Adjusting the thickness of a film with (010) faces to reach a target band gap in Mg4Te3Se (Cm)

In this example, the thickness of a film with (010) faces is sought at which the band gap of Mg4Te3Se (Cm) reaches 2.574 eV, within 0.006 eV. The question is answered by calculations with PBE in GPAW 26.7.0. Runs are restricted to a fixed set of settings, namely 4.5, 6.8, 9 and 11.3 Å.

First, the calculation is run at 9 Å, giving 2.558 eV.
So far the value is too low. One run is not enough to show which way to go, so the calculation is repeated at 4.5 Å, giving 2.921 eV.
Since the target falls between the values found at 4.5 Å and 9 Å, a setting between them is chosen next: 6.8 Å. This gives 2.572 eV.
The result is close enough to the target, 2.574 eV, and no further runs are needed. In total, three runs were made.